Calculations with MEAM in LAMMPS 22 Jul 2025 are used to identify the biaxial strain in the (100) plane that brings the volume per atom of MnFe2Ni9 (Cmmm) to 11.39 Å³, within 0.04 Å³. Results can be obtained at -1.5, 0, +1.5 and +3 %, and at no other settings.

An initial calculation at +3 % yields 11.70 Å³. It is known that stretching a crystal usually gives it more volume. As the value at this stage is too high, the search proceeds to +1.5 %, which gives 11.47 Å³. The last run approached the target but did not reach it. Continuing in the same direction, a calculation at 0 % returns 11.26 Å³. Between the neighbouring settings 0 % and +1.5 % the computed value passes through the target of 11.39 Å³, but neither calculation comes within the tolerance. The best available result is that of +1.5 %, at 11.47 Å³, while a linear estimate between the two places the target near +0.9 %.